For WMoC2 (P6_3/mmc), the biaxial strain in the (0001) plane is sought at which the in-plane stress equals 5.46 GPa to within 1.00 GPa. The in-plane stress is calculated with PBEsol using VASP 6.6.1. No settings other than -1.5, -0.75, +0.75 and +1.5 % could be computed in this series.

A first calculation was made at -0.75 %. It gave -6.24 GPa. The present result is too low, and because more stretching needs more tensile stress, the appropriate side of the range is clear. The next run, at +1.5 %, returned 11.17 GPa. The last two results, joined by a straight line, indicate roughly +0.76 %. At +0.75 %, the closest setting, the result was 5.81 GPa. This result falls within the accepted tolerance around the target of 5.46 GPa. No further setting was tested.

The following table lists the runs in the order of their execution.

```
strain (%)  in-plane stress (GPa)
-0.75                       -6.24
1.5                         11.17
0.75                         5.81
```